Which of 9 crystals that contain chlorine has a minimum direct gap of 7.44 eV, within 0.20 eV? To find out, we calculate the minimum direct gap with PBE0 in PySCF, one candidate at a time. Keep in mind that a different method, PBEsol, was used to relax the crystal structures before these calculations were done. Here are the candidates with their mean atomic mass, which is known in advance.

```
candidate  structure  mean atomic mass (u)
CuCl        wurtzite                    49
TlPbI2Cl      P4/mmm                   140
CsSnI2Cl        Pmmm                   108
KCl        rock salt                    37
LiCl       rock salt                    21
NaCl       rock salt                    29
Ag2ICl          P3m1                    95
TlCl       rock salt                   120
CuAgCl2        P-4m2                    61
```

A useful guide here comes from earlier results for crystals that contain chlorine. In these, a higher mean atomic mass is mostly found together with a smaller minimum direct gap, and we chose candidates accordingly.

The first candidate is CuAgCl2, and its minimum direct gap comes out as 2.10 eV. This is too low, so we next take a crystal with a lower mean atomic mass: LiCl, whose mean atomic mass is 21 u. It gives 8.72 eV. A straight line through the last two results puts the target at a mean atomic mass of about 29 u. Of the candidates left, NaCl comes nearest, with 29 u, and it gives 7.27 eV. With this result the crystal meets the requirement, and the search stops.